A formation energy of -1.6714 eV/atom is wanted, within 0.0900 eV/atom. The candidates are 12 crystals that contain lead. Each is calculated in turn, with PBE in VASP. The candidates are listed below, with their known mean atomic mass.

| candidate | mean atomic mass (u) |
|---|---|
| Pb2As2O7 (Fd-3m) | 61.48 |
| SiPb3 (P6_3mc) | 162.42 |
| CaHfSnPbO6 (Pmm2) | 64.05 |
| CdPbSe2 (R3m) | 119.39 |
| Sr2SnPbO6 (I4/m) | 59.71 |
| Hf4ZnPbC2 (P-6m2) | 126.32 |
| BaSrHfPbO6 (F-43m) | 70.66 |
| SnPb4Te4Se (Imm2) | 153.69 |
| Sc2TiPbO6 (R32) | 44.10 |
| TaPb2BiS6 (C2/m) | 99.67 |
| TaPb2SbO6 (Fm-3m) | 81.31 |
| Sn3PbTe2Se2 (I4/mmm) | 122.06 |

Earlier results for crystals that contain lead show that those with a higher mean atomic mass mostly have a higher formation energy. This is used to guide the choice.

The search begins with CdPbSe2. It gives -0.4800 eV/atom. The result is too high. A lower mean atomic mass is therefore sought. BaSrHfPbO6 is chosen (70.66 u), and it gives -2.5100 eV/atom. The target is placed at a mean atomic mass of about 90.79 u by a straight line. The nearest candidate left is TaPb2BiS6, with 99.67 u. It gives -0.5282 eV/atom. The last two results are joined by a straight line. It meets the target near a mean atomic mass of 82.94 u. So TaPb2SbO6 is taken, at 81.31 u, and gives -1.6378 eV/atom. This crystal is accordingly the one looked for, and no further crystals are examined.